### Matching a prescribed formation energy within a set of crystals that contain indium

Which of 15 crystals that contain indium has a formation energy of -0.4115 eV/atom, within 0.0800 eV/atom? I calculate the formation energy candidate by candidate with LDA in VASP 6.6.1.

For each candidate the volume per atom is available from earlier calculations and is listed here.

| candidate | structure | volume per atom (Å³) |
|---|---|---|
| Ga2InBSb4 | P3m1 | 26.5 |
| InS | I4/mcm | 23.2 |
| YInN2 | I4_1/amd | 13.2 |
| Sc2AlInN4 | Pmm2 | 10.7 |
| In3As2P | Imm2 | 26.6 |
| Ga2In2SbAs3 | Amm2 | 26.2 |
| Y3InN4 | Pm-3m | 13.7 |
| InBi | R-3m | 27.7 |
| ScIn3C3 | P-6m2 | 17.0 |
| TiIn2FeO6 | P-6m2 | 11.2 |
| In4TeSe2S | Fmm2 | 26.1 |
| AlGaIn6N8 | P3m1 | 13.9 |
| AlGaIn2Sb4 | P-4m2 | 30.9 |
| Y6InBN8 | C2/m | 14.3 |
| ZnIn2O4 | spinel | 12.3 |

In earlier results for crystals that contain indium, the ones with a larger volume per atom have mostly shown a higher formation energy. This guides which candidate I try next.

For the first candidate, ZnIn2O4, the result is -1.8485 eV/atom.

With the result below the target, I go to a larger volume per atom and calculate InS (23.2 Å³). It gives -0.4999 eV/atom.

I estimate with a straight line through the last two results that the target lies at a volume per atom of about 23.9 Å³. The nearest remaining candidate, In4TeSe2S (26.1 Å³), gives -0.3706 eV/atom.

With this crystal the target is met, and I end the search after three runs.